Calculations with r2SCAN, performed in the unnamed code, are used to find the biaxial strain in the plane normal to [001] at which AlN (wurtzite) has a volume per atom of 10.37 Å³, allowing a deviation of 0.01 Å³. Calculations are available only at the settings -2.97, -0.22, 0 and +0.66 %.

The search begins at 0 %, where the result is 10.40 Å³. It is established that stretching a crystal usually gives it more volume. Since the value so far is too high, the search moved to −0.22 %, where the calculation gave 10.37 Å³. Since this value is within the tolerance of the target value, no further runs are needed.